# Value of pressure giving a required minimum direct gap for RbI (rock salt)

For RbI (rock salt), the pressure is varied until the minimum direct gap is 4.897 eV within 0.010 eV. All runs use HSE06@PBE in GPAW. All calculations used structures relaxed earlier with r2SCAN. The available settings are limited to 0, 0.5, 1 and 1.5 GPa.

The first run, at 0 GPa, gives 4.739 eV.

Run one, at the limit of the range, gave too low a value, which leaves the settings on one side. Of these, 1 GPa is next and yields 4.902 eV. This is within the tolerance. The search is complete after two runs.